Tuning the lattice parameter a of Hf2Ti3Mo3N8 (Pm) by pressure

The aim is to find the pressure at which Hf2Ti3Mo3N8 (Pm) has a lattice parameter a of 5.9956 Å, within 0.0030 Å. Method: SevenNet-l3i5 in SevenNet 0.13.0. Calculations can be done at 0, 5, 10 and 15 GPa and at no other setting.

At 10 GPa the result is 6.0354 Å.

The value so far is too high. Since pressure usually shortens the lattice parameters, the next setting is 15 GPa. It gives 5.9966 Å.

That result is close enough to 5.9956 Å. The search stops after two runs.